# Search over strain along [0001] under uniaxial stress for a target volume per atom of K3Au3Sb2 (R-3m)

The question addressed is at which strain along [0001] under uniaxial stress the volume per atom of K3Au3Sb2 (R-3m) reaches 32.00 Å³, within 0.01 Å³. This is answered by PBE calculations in VASP 6.6.1. Runs are possible at -1.5, -0.75, 0, +0.75 and +1.5 % and at no other settings.

A first run was made at 0 %, giving 31.93 Å³. Because stretching a crystal usually gives it more volume, a value that is too low indicates on which side the next setting should lie. The run is therefore made with +1.5 %. It gives 32.08 Å³. A straight line through the last two runs reaches the target at about +0.70 %. The nearest available setting, +0.75 %, was run next and gave 32.00 Å³. The result lies within the tolerance of the target, and no further runs are made. In total, three runs were required.